To find the share of Si replaced by Sn at which Si (P6_3/mmc) has a lattice parameter c of 6.334 Å, within 0.070 Å, a series of PBE calculations was run in the unnamed code. Only the settings 0, 25, 50, 75 and 100 % were available for the runs.

The search begins at 25 %, with a result of 6.734 Å.
This is too high, and a single run does not show which direction to go, so a second run is made at 0 %. It gives 6.366 Å.
That value is close enough to the target of 6.334 Å, and no further runs are needed.